The goal was to find, among 10 crystals that contain niobium, a crystal with a band gap of 4.63 eV, give or take 0.20 eV. Candidates were calculated one by one with HSE06 in VASP.

Earlier calculations had already given the volume per atom of each candidate, as listed below.

| candidate | structure | volume per atom (Å³) |
|---|---|---|
| Nb6AlSn | Pm-3 | 17.74 |
| Ta3NbO10 | Cm | 13.71 |
| TaNbIn2O8 | P2 | 12.06 |
| BaNbNO2 | P4mm | 14.57 |
| Sr2NbAlO6 | Fm-3m | 11.74 |
| NbRuBi | half-Heusler | 20.16 |
| Nb6AlPb | Pm-3 | 17.98 |
| TaNbGa2O8 | P2 | 10.60 |
| NbGaO4 | P2/c | 10.57 |
| TaNbC2 | P-6m2 | 10.98 |

Earlier results for crystals that contain niobium showed that those with a larger volume per atom mostly had a smaller band gap, and this guided the choice.

First came Nb6AlSn, and its band gap turned out to be 0.00 eV.

With the result too low, the next pick was NbGaO4, whose volume per atom was smaller at 10.57 Å³. It gave 4.76 eV.

This crystal met the target, and the search ended there.